Runs with SevenNet-0 in SevenNet 0.13.0 are used to locate the biaxial strain in the (001) plane at which the volume per atom of Hf2Sn2SeS7 (Cm) equals 23.829 Å³, within 0.070 Å³. Available settings for the runs: -2, -1, 0, +1 and +2 %. No other values can be run.

Starting at 0 %, the result is 24.150 Å³. The value is too high. Stretching a crystal usually gives it more volume, so the search moves to -2 %, which gives 23.470 Å³. A linear estimate gives about -0.9 %. Run at -1 %, nearest possible: 23.807 Å³. That meets the target 23.829 Å³ within tolerance. Search stopped after three runs.

Below is a list of each run from first to last.

| strain (%) | volume per atom (Å³) |
|---|---|
| 0 | 24.150 |
| -2 | 23.470 |
| -1 | 23.807 |